At which strain along [100] under uniaxial stress does the volume per atom of Fe3NiP4 (Pm) reach 11.08 Å³, within 0.01 Å³? PBEsol calculations in VASP are used to find out. Runs are available only at -1.5, 0, +1.5 and +3 %.

The first run, at 0 %, gives 11.16 Å³. The current value is too high, and stretching a crystal usually gives it more volume. This points to −1.5 % as the next setting. It gives 11.08 Å³. The search is complete after two runs, since this value is within the tolerance.